Calculations in UPET 0.3.1 with PET-OMat-S are used here. They should find the strain along [001] under uniaxial stress at which TiWO5 (Amm2) reaches a density of 5.39 g/cm³, within 0.01 g/cm³. For this search, the available settings are 0, +1.5, +3 and +4.5 %. Values in between cannot be calculated.

Run one is at +1.5 %. It yields 5.45 g/cm³. Here the result is too high. It is known that stretching a crystal usually lowers its density. Following this, we try +4.5 %. It yields 5.34 g/cm³. The linear estimate from the last two runs is +3.1 %. Nearest to that is +3 %, which gives 5.39 g/cm³. This is within the tolerance. The search ends.